Which biaxial strain in the (001) plane gives Si3N4 (I-43d) a maximum zone-centre phonon frequency without LO shift of 916.3 cm⁻¹, within 0.8 cm⁻¹? Calculations with PBEsol, carried out in VASP, settle this. The accessible settings are limited to 0, +0.5, +1 and +1.5 %.

The initial run is made at +1.5 % and gives 905.5 cm⁻¹.

The opening run, at an outermost setting, returned a value below the target. All remaining candidates lie on one side of it. The search continues with +0.5 %, which gives 916.0 cm⁻¹. The target of 916.3 cm⁻¹ is thus met within the tolerance. The search ends after two runs.